This search looks for the biaxial strain in its plane at which the maximum zone-centre phonon frequency without LO shift of HfTeS (single layer) equals 271.8 cm⁻¹, with a tolerance of 0.8 cm⁻¹. The calculations are done with MACE-MPA-0 in MACE. The accessible settings are limited to -1, -0.5, 0, +0.5 and +1 %.

Run one is made at 0 % and gives 263.7 cm⁻¹. A second point is needed, as the first is too low and says nothing about the trend. At +0.5 % the value is 260.0 cm⁻¹. The last two runs, joined by a straight line, meet the target near -1.09 %. Of the available settings, -1 % is closest. It gives 271.6 cm⁻¹. The target was 271.8 cm⁻¹. This result is within the tolerance, so no further run is needed.